At which strain along [0001] under uniaxial stress does the volume per atom of TiTaNb2Co8 (P3m1) come to 12.590 Å³, within 0.004 Å³? Calculations with PBE in VASP answer this. Only the settings 0, +0.5, +1 and +1.5 % are available for this search.

Starting at 0 %, the calculation gives 12.561 Å³. The value so far is too low. Since stretching a crystal usually gives it more volume, the search moves to +1 %, which gives 12.617 Å³. The last two runs, joined by a straight line, point to about +0.52 %. The search takes +0.5 %, the nearest available, and obtains 12.589 Å³. The value falls within the tolerance of the target, which ends the search.